The question to be answered is at which share of Zn replaced by Mg the volume per atom of ZnS (zinc blende) reaches 20.9 Å³, within 0.2 Å³. It is answered by calculations with PBE in ABINIT 10.8.3. It is assumed that runs are possible at 0, 25, 50, 75 and 100 % and at no other settings.

The search is begun at 75 %, where 22.4 Å³ is found. As the result lies too high and one run gives no direction, a second calculation is carried out at 25 %. It yields 20.9 Å³. This value is accepted, as it lies within the tolerance of the target.